VASP 6.6.1 calculations with PBEsol guide the search. The target is a mean nearest-neighbour distance of 2.5409 Å for Al2Cu (I4/mmm), within 0.0030 Å. We vary the pressure. Only a fixed set of settings is available: 0, 3, 6, 9 and 12 GPa.

The first run, at 0 GPa, gives 2.6070 Å. Physics points the way here: pressure usually brings the atoms closer together. With the value too high, we pick 3 GPa. The result is 2.5880 Å. One step more in the same direction: 9 GPa. The result is 2.5546 Å. We draw a straight line through the last two results. It hits the target near 11.5 GPa. We run at 12 GPa, the closest setting, and get 2.5398 Å. The result is within the tolerance, so no further run is needed.

Read the table from top to bottom to follow the runs as they happened.

| pressure (GPa) | mean nearest-neighbour distance (Å) |
|---|---|
| 0 | 2.6070 |
| 3 | 2.5880 |
| 9 | 2.5546 |
| 12 | 2.5398 |